The minimum direct gap of ZrO2 (P2_1/c) depends on the biaxial strain in the (001) plane. We look for the biaxial strain in the (001) plane that gives 3.721 eV, within 0.006 eV. For this we run PBE calculations in GPAW 26.7.0. Settings in between cannot be run. The allowed settings are 0, +0.75, +1.5 and +2.25 %.

A first run at +1.5 % gives 3.636 eV. The value falls short of the target. A second run is needed to see the trend. At +0.75 % we get 3.676 eV.

A straight line through the last two runs reaches the target at about −0.09 %. The nearest available setting is 0 %. It gives 3.721 eV. The result agrees with 3.721 eV within the tolerance. The search ends after three runs.